At which pressure does the lattice parameter a of LiMgAs (half-Heusler) reach 5.70 Å, within 0.03 Å? Calculations with PET-OMat-S in UPET 0.3.1 can answer this. Runs were possible at a fixed set of settings only. These were 0, 5, 10 and 20 GPa.

At 0 GPa, the calculation gives 6.21 Å. The search tries 10 GPa next and gets 5.88 Å. The reason for this choice is simple. The value was too high, and pressure usually shortens the lattice parameters. A linear estimate from the last two results points to about 15.5 GPa. We run the closest setting, 20 GPa, and get 5.69 Å. The value is within the tolerance. No further runs are needed.